## Tuning the mean nearest-neighbour distance of SnO2 (rutile) by biaxial strain in the (001) plane

At which biaxial strain in the (001) plane does the mean nearest-neighbour distance of SnO2 (rutile) come to 2.052 Å, within 0.001 Å? We answer this with r2SCAN calculations in VASP 6.6.1. Runs are available at -1.5, -1, -0.5 and 0 % and at no other setting.

A first calculation at 0 % gives 2.062 Å.

The value so far is too high. Since stretching a crystal usually moves its atoms apart, the search moves to −0.5 %, which gives 2.052 Å.

With this the search reaches 2.052 Å within the tolerance and stops.